It was to be found which of 9 crystals of space group Cm that contain oxygen reaches an effective hole mass of 1.22 mₑ, within 0.06 mₑ. For this, the candidates were calculated one at a time with mBJ, using VASP. The crystal structures had been relaxed with r2SCAN before these calculations were made. The band gap of each candidate is known from earlier calculations and is listed below.

| candidate | band gap (eV) |
|---|---|
| MgZnCdO3 | 2.5 |
| MgZn7O8 | 2.9 |
| AlIn3O6 | 2.9 |
| LaSc3Bi2O9 | 3.2 |
| Zn6Al3GaO12 | 3.1 |
| MgZnO2 | 3.9 |
| LaSc5Al2O12 | 5.0 |
| MgZn3Cd2O6 | 2.2 |
| NbVO5 | 2.6 |

Among crystals of space group Cm that contain oxygen, earlier results indicate that the effective hole mass is mostly larger where the band gap is larger. This served as a guide in the search. The search was started with LaSc3Bi2O9, which gave 1.57 mₑ. To bring the result down, MgZnCdO3 was taken next, as its band gap of 2.5 eV is smaller. It gave 1.26 mₑ. This agrees with the target of 1.22 mₑ within the tolerance, and the search was concluded with this crystal. In total, two runs were made.